# A crystal with a chosen formation energy among crystals of four elements

Among 11 crystals of four elements, the task is to find one with a formation energy of -0.688 eV/atom, within 0.080 eV/atom. Candidates were run with PBEsol in GPAW, one by one. The mean atomic mass of every candidate is already known and is listed below.

| candidate | structure | mean atomic mass (u) |
|---|---|---|
| YAgTeO | R3m | 85.1 |
| CdSi2GeO7 | C2 | 32.1 |
| NaPTeSe | P3m1 | 65.1 |
| MgCdAgSn | F-43m | 90.8 |
| CaMnC2O6 | R-3 | 21.5 |
| Li4SiSnSb4 | Amm2 | 66.2 |
| Sc2Al5InO12 | R3 | 26.6 |
| CoNi3Cu2Sn2 | Pm | 74.9 |
| BaZnCl2F2 | R-3m | 51.9 |
| Mg2ZnCdO4 | P3m1 | 36.3 |
| ZnPbSeS | R3m | 95.9 |

Earlier data on crystals of four elements point the way here. Those with a higher mean atomic mass mostly show a higher formation energy.

The first candidate is CdSi2GeO7, whose formation energy comes out at -2.153 eV/atom. The value falls short, which points to a crystal with a higher mean atomic mass. Next is Li4SiSnSb4 (66.2 u), giving -0.061 eV/atom. The last two results, joined by a straight line, suggest a mean atomic mass of about 56.0 u. The nearest candidate still available is BaZnCl2F2 at 51.9 u. It gives -2.059 eV/atom. A linear estimate from the last two results points to a mean atomic mass near 61.7 u. The closest remaining candidate is NaPTeSe, at 65.1 u, which yields -0.096 eV/atom. No match found. The guiding rule and the data gathered point to a mean atomic mass from 51.9 u to 65.1 u, and none of the remaining candidates has one in that interval. Closest so far: NaPTeSe, with -0.096 eV/atom.